### Picking out one of the crystals of space group I4/mmm by its lattice parameter a

Goal: find, among 8 crystals of space group I4/mmm, a crystal with a lattice parameter a of 5.286 Å, within 0.040 Å. We run PBE+D4 in VASP 6.6.1 on one candidate at a time.

We already have the mean atomic mass for every candidate, listed below.

| candidate | mean atomic mass (u) |
|---|---|
| Sr2Bi | 128.07 |
| Ba2BeN2 | 62.34 |
| KLaBi | 129.00 |
| Ba2CaN2 | 68.55 |
| Ba2ZnN2 | 73.61 |
| Ca2Bi | 96.38 |
| BaAg2Se2 | 102.20 |
| Ba2Bi | 161.21 |

Earlier results for crystals of space group I4/mmm show that those with a higher mean atomic mass mostly have a larger lattice parameter a. We can use that to guide the choice.

We begin with Sr2Bi and get a lattice parameter a of 5.080 Å. Too low. Next is KLaBi, whose mean atomic mass is higher at 129.00 u, and it gives 5.101 Å. This is too low. A crystal with a higher mean atomic mass is next. This is Ba2Bi, with a mean atomic mass of 161.21 u. It gives 5.291 Å. So this is the crystal we were looking for.